Search among films that contain tellurium for a target ionisation energy

Of 15 films that contain tellurium, one was sought with an ionisation energy of 4.8 eV, within 0.1 eV. The ionisation energy was calculated candidate by candidate, using PBEsol in Quantum ESPRESSO. The table below records the band gap of the candidates, taken from earlier calculations.

| candidate | crystal structure | film | band gap (eV) |
|---|---|---|---|
| Pb2TeS(11-20) | P3m1 | 6.5 Å | 0.48 |
| MgZn2Cd2Te5(010) | Imm2 | 6.7 Å | 1.48 |
| Cu2GeTe3(100) | Imm2 | 4.3 Å | 0.42 |
| ZnTe(11-20) | wurtzite | 8.5 Å | 2.13 |
| Mg2HgTe2Se(100) | Imm2 | 9.0 Å | 1.47 |
| Cd4HgTe5(11-20) | R3m | 4.6 Å | 1.80 |
| SrGeTeO6(11-20) | P312 | 7.6 Å | 1.56 |
| Sb2Te2Se(010) | C2/m | 8.4 Å | 0.43 |
| GaCuTe2(110) | – | 8 Å, Te at the surface | 0.81 |
| Sc2GeTe2Se2(100) | Imm2 | 11.2 Å | 0.38 |
| Pb4TeSe3(100) | C2/m | 21.4 Å | 0.48 |
| Mg3Te2S(110) | – | 12 Å, S at the surface | 0.59 |
| Zn6Te5Se(100) | C2 | 19.1 Å | 1.42 |
| BeTe(110) | zinc blende | 6.0 Å | 1.04 |
| MgZn2Te2Se(100) | Imm2 | 8.5 Å | 1.98 |

For films that contain tellurium, earlier results showed band gap and ionisation energy rising together: where the band gap was larger, the ionisation energy was mostly higher as well. The candidates were chosen accordingly.

1. The first crystal calculated was Sc2GeTe2Se2(100), with a result of 4.6 eV.
2. The last result was below the target. Next was Mg3Te2S(110), chosen for its larger band gap of 0.59 eV, and it gave 4.4 eV.
3. Against the rule of thumb, the value for Mg3Te2S(110) moved further from the target. So the band gap was not the only factor, and the search continued. To bring the value up toward the target, a larger band gap was tried: BeTe(110), at 1.04 eV, which gave 5.4 eV.
4. The last two results, joined by a straight line, placed the target near a band gap of 0.77 eV. The nearest candidate left, GaCuTe2(110) at 0.81 eV, was run next and gave 4.7 eV.

Its result lay within the tolerance, so this was the crystal looked for. The search ended after four runs.